Question: what biaxial strain in its plane gives B2PN (single layer) a minimum direct gap of 1.92 eV, within 0.03 eV? Runs at several settings with AM05 in SIESTA answer it. The calculations are limited to -3, -1.5, 0, +1.5 and +3 %, and no other settings are possible.

Starting at 0 %, the value comes out as 1.80 eV. Too low. One run alone does not tell which way to move, so a second run follows at -1.5 %, giving 1.66 eV. Drawing a straight line through the last two points puts the target near +1.3 %. We run at +1.5 %, the closest setting, and get 1.93 eV. Since this lies within the tolerance, the setting is accepted and the search ends.